We have 9 crystals that contain scandium. We want one with a maximum zone-centre phonon frequency without LO shift of 234 cm⁻¹, give or take 20 cm⁻¹. Each candidate is calculated separately with r2SCAN in the unnamed plane-wave code. From earlier calculations, we already know the mean nearest-neighbour distance of each candidate. Here they are.

| candidate | structure | mean nearest-neighbour distance (Å) |
|---|---|---|
| ScAu2 | cubic Laves | 2.8951 |
| Sc2Ag2TeSe3 | Fmm2 | 2.6256 |
| ScHfN2 | R-3m | 2.2476 |
| LiScS2 | R-3m | 2.5992 |
| Sc2GeSnO7 | Cm | 1.8728 |
| Sc2TaNbO8 | P2 | 1.9473 |
| ScAlGa2N4 | P-42m | 1.9420 |
| ScNbC2 | R-3m | 2.2534 |
| ScAl2 | cubic Laves | 2.8254 |

For crystals that contain scandium, a larger mean nearest-neighbour distance mostly goes with a lower maximum zone-centre phonon frequency without LO shift. That is what earlier results show. So it guides which candidate we pick. We calculate LiScS2 first and get 372 cm⁻¹. The value is above the target. Next comes a crystal with a larger mean nearest-neighbour distance: ScAu2, at 2.8951 Å. Its result is 232 cm⁻¹. That is close enough to the target. This crystal is the one, and it took two runs to find.